A crystal with a set linear thermal expansion coefficient at 300 K, sought among crystals of space group P-43m that contain nitrogen

A search is made among 10 crystals of space group P-43m that contain nitrogen for a linear thermal expansion coefficient at 300 K of 3.44 ×10⁻⁶/K, within 0.10 ×10⁻⁶/K. One candidate at a time is calculated, with PBEsol in Quantum ESPRESSO 7.5.

Known Debye temperature of the candidates, from previous calculations:

```
candidate  elastic Debye temperature (K)
Al3BN4                            1041.0
Li4Zn4PN3                          546.7
Ga4SbN3                            352.1
Al4As3N                            432.8
B4As3N                             781.8
Al4PN3                             748.8
Al4P3N                             591.9
InB3N4                             885.4
AlB3N4                            1447.9
B4AsN3                            1226.0
```

Previous results for crystals of space group P-43m that contain nitrogen indicate that a higher Debye temperature mostly comes with a smaller linear thermal expansion coefficient at 300 K. Candidates were chosen with this in mind.

The search starts with B4As3N, for which a linear thermal expansion coefficient at 300 K of 4.46 ×10⁻⁶/K is obtained. The result is too high, so a crystal with a higher Debye temperature is taken next: InB3N4, with 885.4 K. It gives 4.71 ×10⁻⁶/K. The rule of thumb fails for InB3N4: its result lies further from the target. The Debye temperature therefore does not decide alone. More candidates follow. Since the last value exceeds the target, a candidate with a higher Debye temperature is chosen. Al3BN4 (1041.0 K) gives 3.42 ×10⁻⁶/K. This crystal is the one sought, and the search ends.